## Finding the biaxial strain in the (001) plane that gives Al3SbAs2 (Imm2) a chosen mean nearest-neighbour distance

We look for the biaxial strain in the (001) plane at which the mean nearest-neighbour distance of Al3SbAs2 (Imm2) reaches 2.5308 Å within 0.0010 Å, and answer this with SevenNet-l3i5 calculations in SevenNet. The available settings are -2, -1, 0, +1 and +2 %, and no others.

The first run, at 0 %, gives 2.5372 Å. The value so far is too high. Since stretching a crystal usually moves its atoms apart, the next run moves to -2 %, which gives 2.5245 Å. The last two runs, joined by a straight line, point to about -1.0 %. At -1 %, the nearest available setting, the result is 2.5309 Å. This is close enough to the target of 2.5308 Å, which ends the search after three runs.

The following table gathers all runs from this section in the order of their execution.

\begin{tabular}{lr}
\hline
strain (\%) & mean nearest-neighbour distance (Å) \\
\hline
0 & 2.5372 \\
-2 & 2.5245 \\
-1 & 2.5309 \\
\hline
\end{tabular}